We calculate the mean nearest-neighbour distance of 14 crystals that contain tantalum one by one with PBEsol in the unnamed code until one reaches 2.7905 Å within 0.0300 Å. For all candidates, the mean atomic mass is known in advance, as the following table shows.

```
candidate  structure  mean atomic mass (u)
TiTaN2         P-3m1                 64.21
TaVSi           P3m1                 86.66
Ti2TaWN2        P4mm                 81.42
TaNbSe5           P1                 95.53
TaRu3Si2      P4/mmm                 90.05
TaW        CsCl type                182.39
Ta3Si         P4_2/n                142.73
TaV2MoGe2       P4mm                 87.34
TaMoN2          Pmma                 76.23
Ta4NbN5        P-6m2                 88.67
TaWMo2       Heusler                139.17
LuYTa2O8          C2                 62.81
Ti5Ta          P-62m                 70.05
TaNb6N7          R-3                 59.75
```

Earlier results for crystals that contain tantalum show that those with a higher mean atomic mass mostly have a larger mean nearest-neighbour distance. This guides the choice of candidates.

We begin with TaWMo2, which gives 2.7422 Å. Since the result is too low, the next candidate has a higher mean atomic mass. We choose Ta3Si (142.73 u) and obtain 2.5652 Å. The rule of thumb fails for Ta3Si, whose result moves away from the target. Other factors besides the mean atomic mass play a part. To bring the result up, we take a crystal with a higher mean atomic mass, namely TaW at 182.39 u. Its result is 2.7788 Å. The result matches the target within the tolerance, which identifies this crystal as the one sought.